Searching crystals that contain tin for a wanted effective hole mass

We have 12 crystals that contain tin. We want one whose effective hole mass is 0.49 mₑ, give or take 0.10 mₑ. The effective hole mass comes from PW91 calculations in SIESTA, one crystal after another. The structures used here come from an earlier relaxation with PBEsol. Each candidate's band gap has been calculated before. The values are listed below.

| candidate | band gap (eV) |
|---|---|
| Hf2NiPtSn2 (R3m) | 0.62 |
| Sr2HfSnO6 (P4/m) | 3.39 |
| SiGe2SnO8 (Imm2) | 1.56 |
| SiGe3Sn2N8 (Cm) | 1.12 |
| SiSn2CO8 (P3m1) | 1.13 |
| ZrSiSn2O8 (P3m1) | 2.76 |
| Si3GeSn2 (I-4m2) | 0.32 |
| Si3SnC4 (Cm) | 2.03 |
| TiSiSn2O8 (P3m1) | 2.89 |
| HfSnPb2O6 (P4/mmm) | 2.41 |
| Zr3SnO8 (R-3) | 3.28 |
| SiSnC2 (P3m1) | 0.73 |

Among crystals that contain tin, earlier results link band gap and effective hole mass: those with a larger band gap mostly have a larger effective hole mass. This helps us pick.

We start with SiSn2CO8. The result is 2.70 mₑ. This is too high. So the next crystal should have a smaller band gap. We take Si3GeSn2, with band gap 0.32 eV. It gives 0.09 mₑ. From a straight line through the two most recent points, a band gap of about 0.44 eV is expected to meet the target. Among those left, Hf2NiPtSn2 (0.62 eV) is nearest, and its result is 0.56 mₑ. So the search ends with this crystal, close enough to 0.49 mₑ.